**Finding a wanted band gap among crystals of space group R-3m that contain nitrogen**

We search 9 crystals of space group R-3m that contain nitrogen for one with a band gap of 0.871 eV to within 0.090 eV, running r2SCAN calculations in VASP one candidate at a time. The crystal structures were relaxed beforehand with PBEsol.

For every candidate, the mean atomic mass is already known and listed here.

| candidate | mean atomic mass (u) |
|---|---|
| ZnSiN2 | 30.37 |
| YSc2InN4 | 43.71 |
| Hf4C3N | 95.50 |
| Y2Sc5N7 | 35.76 |
| ZrHfN2 | 74.43 |
| Ge3Sn3N8 | 49.01 |
| Y2Al5N7 | 29.34 |
| LuGaN2 | 68.18 |
| Mo2N | 68.64 |

Earlier results for crystals of space group R-3m that contain nitrogen show that those with a higher mean atomic mass mostly have a smaller band gap. We use this to guide the choice.

1. First up is Y2Sc5N7. Its band gap is 0.302 eV.
2. We need to go up, so we try a lower mean atomic mass: Y2Al5N7 at 29.34 u, which gives 0.923 eV.

With this result within the tolerance, we have found our crystal after two runs in total.